For KClO4 (F-43m), we search for the pressure that brings the minimum direct gap to 5.393 eV. A result within 0.020 eV counts as a match. The method is PBE, and the program is VASP 6.6.1. Only the following settings are possible for the runs: 0, 1.5, 3 and 4.5 GPa.

At 1.5 GPa, the first run gives 5.298 eV. The result is too low. One run is not enough to show the direction. So we also run at 3 GPa, which gives 5.405 eV. This is within the tolerance, and the search is finished.